We sought, among 10 crystals that contain gallium, a crystal with a maximum atomic spin moment of 3.378 μB, within 0.100 μB. The maximum atomic spin moment was calculated for one candidate at a time with r2SCAN in VASP. For reference, the values of mean nearest-neighbour distance obtained in earlier calculations are summarised below for all candidates.

```
candidate,mean nearest-neighbour distance (Å)
MnGa4Ir3 (Im-3m),2.6258
V4GaS8 (F-43m),2.2909
AlGaOs4O8 (F-43m),1.9133
SmGa3Pt (I-4m2),2.6711
Mn2AlGaSn2 (P4mm),2.6920
TiGaO3 (R3c),1.9463
GaFe3 (Cu3Au type),2.5742
V4GaTe8 (F-43m),2.6620
NdGaO3 (cubic perovskite),2.0799
MnGaPt2 (Heusler),2.6789
```

For crystals that contain gallium, earlier calculations indicate that the maximum atomic spin moment is mostly larger where the mean nearest-neighbour distance is larger. This relation informed the order in which candidates were examined.

Starting with TiGaO3, the calculated maximum atomic spin moment is 0.894 μB. The result is under the target, so we moved to GaFe3, a crystal with a larger mean nearest-neighbour distance (2.5742 Å). Its value is 2.552 μB. The value lies below the target. The next candidate, MnGaPt2, has a larger mean nearest-neighbour distance of 2.6789 Å and yields 4.021 μB. From the last two results, a linear estimate gives a mean nearest-neighbour distance of approximately 2.6331 Å. Among the candidates not yet calculated, MnGa4Ir3 (2.6258 Å) is nearest, and its value is 3.350 μB. Its value matches the target of 3.378 μB within the tolerance, so this is the crystal being looked for.